# Searching crystals that contain tin for a wanted value of effective hole mass

The exercise asked which of 8 crystals that contain tin had an effective hole mass of 0.6 mₑ, within 0.1 mₑ. The effective hole mass was calculated with LAK in VASP, one candidate at a time. The calculations started from structures that had been relaxed with PBE+D3(BJ). Each candidate's minimum direct gap had been calculated earlier. The values were as follows.

```json
[
  {"candidate": "ZnSnO2", "structure": "I4mm", "minimum direct gap (eV)": 1.72},
  {"candidate": "ZrSn3Se4S4", "structure": "P3m1", "minimum direct gap (eV)": 1.51},
  {"candidate": "TiSn3SeS7", "structure": "P3m1", "minimum direct gap (eV)": 0.68},
  {"candidate": "PtSnSe2S2", "structure": "Pm", "minimum direct gap (eV)": 0.98},
  {"candidate": "Sn3Se2S4", "structure": "P3m1", "minimum direct gap (eV)": 1.76},
  {"candidate": "ZrSn3Se8", "structure": "P-3m1", "minimum direct gap (eV)": 0.54},
  {"candidate": "Hf3SnSe5S3", "structure": "P3m1", "minimum direct gap (eV)": 1.53},
  {"candidate": "MgSn3O4", "structure": "Amm2", "minimum direct gap (eV)": 2.55}
]
```

For crystals that contain tin, earlier results indicated that a larger minimum direct gap mostly went with a larger effective hole mass. We used this to choose among the candidates.

For the first candidate, TiSn3SeS7, the calculation gave 0.2 mₑ. The value lay below the target, so the search moved to a larger minimum direct gap. For ZnSnO2, with 1.72 eV, the calculation gave 0.5 mₑ. This crystal met the target within the tolerance, and the search ended after two runs.